For Ge3N4 (P6_3/m), we look for the biaxial strain in the (0001) plane at which the mean nearest-neighbour distance comes to 1.869 Å, allowing 0.001 Å either way. We use PET-OMat-S in UPET 0.3.1 for each calculation. One practical point before we go on: calculations can be done only at -1.2, 0, +1.2 and +2.4 %.

We start at +1.2 % and get 1.861 Å. The value so far is too low. Since stretching a crystal usually moves its atoms apart, the next run uses +2.4 %, and it gives 1.868 Å. Good, that lies within the tolerance of the target value. The search ends here.